**Which of the crystals of space group Cm has the wanted Young's modulus**

The task: among 14 crystals of space group Cm, find a crystal with a Young's modulus of 44.84 GPa, within 4.00 GPa. UPET 0.3.1 with PET-MAD-S 1.6+D3(BJ) calculates one candidate after another.

The table below lists the mean nearest-neighbour distance of every candidate, taken from earlier calculations.

| candidate | mean nearest-neighbour distance (Å) |
|---|---|
| In4TeSeS2 | 2.585 |
| In6TeSe2S3 | 2.603 |
| Tl2Pt4Bi3I3 | 2.748 |
| Bi4Te3SeS2 | 2.958 |
| InBiSb4Te9 | 2.993 |
| AlB5PN5 | 1.515 |
| Cd2SbPS6 | 2.290 |
| Ga4SbAs2P | 2.419 |
| ZnCu2SiSeS3 | 2.217 |
| Al6Sb3As2P | 2.476 |
| In6Te2SeS3 | 2.624 |
| In3SbAsP | 2.607 |
| Al3As2P | 2.399 |
| InB7N8 | 1.488 |

Among crystals of space group Cm, a larger mean nearest-neighbour distance mostly goes with a lower Young's modulus, as earlier results show. The search uses this to choose its candidates. We begin with Ga4SbAs2P and obtain 99.37 GPa. Since the value is too high, we choose InBiSb4Te9, with a larger mean nearest-neighbour distance of 2.993 Å. The calculation gives 42.80 GPa. The crystal thus fulfils the condition, and the search ends after two runs.